The problem is to find which of 13 crystals that contain gallium has a band gap of 1.1 eV, within 0.1 eV. The band gap is calculated with r2SCAN in VASP, for one candidate at a time. Before these calculations, the structures were relaxed with a different method, PBEsol.

Each candidate's mean atomic mass is known already, and the table below lists it.

| candidate | mean atomic mass (u) |
|---|---|
| GaB3P4 (P-43m) | 28.26 |
| Al2GaSb3 (Imm2) | 81.49 |
| La3GaN4 (Pm-3m) | 67.81 |
| YGa2 (P6/mmm) | 76.12 |
| LaGaAu (P6_3/mmc) | 135.20 |
| GaCo2NiN (P4/mmm) | 52.06 |
| ScAl2GaN4 (R-3m) | 28.08 |
| Sc3Al2GaN6 (C2/m) | 28.55 |
| AlGaIn2S6 (P-6m2) | 51.87 |
| LiGaPd2 (Heusler) | 72.38 |
| LiGaSe2 (Ima2) | 58.65 |
| GaInCu2O4 (P2/m) | 46.95 |
| Al2Ga2Sb3P (Amm2) | 73.71 |

Earlier results for crystals that contain gallium show that those with a higher mean atomic mass mostly have a smaller band gap. This guides the choice of the next candidate.

Starting with GaInCu2O4, we obtain 0.9 eV. The value lies below the target, which points to a crystal with a lower mean atomic mass. For Sc3Al2GaN6, with 28.55 u, the result is 1.2 eV. The calculation for Sc3Al2GaN6 gives 1.2 eV, within the tolerance of the target, and the search is complete after two runs.